We search for the biaxial strain in the (001) plane that brings the phonon-limited electron mobility at 300 K normal to the strained plane of SnO2 (rutile) to 432.8 cm²/(V s), within 2.0 cm²/(V s), using PBEsol calculations in Quantum ESPRESSO. Mobilities combine HSE06 bands (VASP) with GGA electron–phonon couplings (Quantum ESPRESSO). Results can be obtained for -2.4, -1.6, -0.8 and 0 %, but not for intermediate or other settings.

The run at 0 % comes first and gives 443.9 cm²/(V s). With the value of the first run too high at the extreme setting, the search can proceed in one direction only. It continues with −1.6 %, giving 417.2 cm²/(V s). By linear estimate from the last two runs, the target lies at about −0.67 %. The run at −0.8 %, the nearest setting available, gives 433.8 cm²/(V s). This lies within the tolerance, and the search is complete.

The table lists every run above in the order carried out.

```
strain (%),phonon-limited electron mobility at 300 K normal to the strained plane (cm²/(V s))
0,443.9
-1.6,417.2
-0.8,433.8
```